The volume per atom of Si5SnC6 (Cm) should come to 11.25 Å³ (tolerance 0.03 Å³). The biaxial strain in the (001) plane is varied, and each setting is calculated with GFN1-xTB in tblite. Calculations are limited to -3.6, -2.4, -1.2 and 0 %.

First run at -3.6 %: 11.06 Å³. Current value too low. As stretching a crystal usually gives it more volume, -1.2 % is the setting to try now. It gives 11.41 Å³.

Drawing a straight line through the two latest results points to roughly -2.3 %. At -2.4 %, the nearest setting, the value is 11.24 Å³. Close enough to 11.25 Å³. Stopped after three runs.